Problem: at which pressure does the density of BaCaZr2O6 (P4/mmm) reach 5.348 g/cm³, within 0.020 g/cm³? Calculations with PBE in VASP answer this. Results can be obtained for 0, 3, 6 and 12 GPa, and for no other settings.

A first calculation at 0 GPa yields 5.159 g/cm³. Known from physics: pressure raises the density. With the current value too low, the search moves to 3 GPa and obtains 5.258 g/cm³. Drawing a straight line through the last two results puts the target at about 5.7 GPa, so 6 GPa is run next and gives 5.351 g/cm³. Since this lies within the tolerance of the target value, no further runs are needed.